### Finding the pressure that gives Al6CuIr (P-6m2) a target lattice parameter c

The task was to determine at which pressure Al6CuIr (P-6m2) has a lattice parameter c of 7.61 Å to within 0.01 Å. I answered it with PBE runs in Quantum ESPRESSO. I can only run calculations at the following settings: 0, 2.5, 5 and 10 GPa.

Starting point: 5 GPa, result 7.56 Å. So far the result is too low. It is known that pressure usually shortens the lattice parameters. On that basis I continued with 0 GPa, which gave 7.67 Å. From a straight line through the last two runs I expected the target near 2.7 GPa. The run at 2.5 GPa, the nearest setting, gave 7.61 Å. The result lies within the tolerance of the target, so no further runs are needed.